Ni3IrSi3Ge (Pm): finding the biaxial strain in the (001) plane that gives the wanted in-plane stress

At what biaxial strain in the (001) plane does the in-plane stress of Ni3IrSi3Ge (Pm) reach −2.602 GPa, within 0.500 GPa? We answer this with PBEsol calculations in VASP 6.6.1. Pick from -1.5, -0.75, +0.75 and +1.5 %. Those are the only settings we can run.

At −1.5 %, the first run gives −4.742 GPa. With the value too low, we look to what we know: more stretching needs more tensile stress. This points to +0.75 %, which gives 2.208 GPa. A straight line through the last two runs reaches the target at about −0.81 %. The nearest available setting is −0.75 %. It gives −2.305 GPa. Good, that is within the tolerance. No more runs are needed.